At what share of Si replaced by Ge does the lattice parameter a of Si (I4/mmm) reach 6.7786 Å, within 0.0100 Å? Calculations with Tersoff in LAMMPS 22 Jul 2025 answer this. The available settings are 0, 25, 62.5, 87.5 and 100 %. No others can be computed.

Start at 100 %. This gives 6.8908 Å. The value from the first run is too high. That run used an extreme setting, so every remaining setting lies on one side. We try 62.5 % next and get 6.7832 Å. This meets the target, 6.7786 Å, within the tolerance. The search took two runs.